Finding the biaxial strain in the (100) plane at which VInP2Cl2 (Pm) attains a target strain normal to the plane

The question here is at which biaxial strain in the (100) plane the strain normal to the plane of VInP2Cl2 (Pm) reaches 1.047 %, within 0.100 %. I answered it with rev-vdW-DF2 calculations in VASP. Only a fixed set of settings could be run, namely -1, -0.5, +0.5 and +1 %.

The starting point was -1 %, where the value came out as 1.360 %. The last result was too high, and because a crystal that is stretched in a plane usually gets thinner across it, the following run used +0.5 %. It returned -0.724 %.

Because the target lies between the results for -1 % and +0.5 %, the next setting was -0.5 %, giving 0.625 %. The search ended without a match. The target of 1.047 % falls between the results for the neighbouring settings -1 % and -0.5 %, but both lie outside the tolerance. I report -1 % as the closest, at 1.360 %, and linear interpolation places the target near -0.79 %.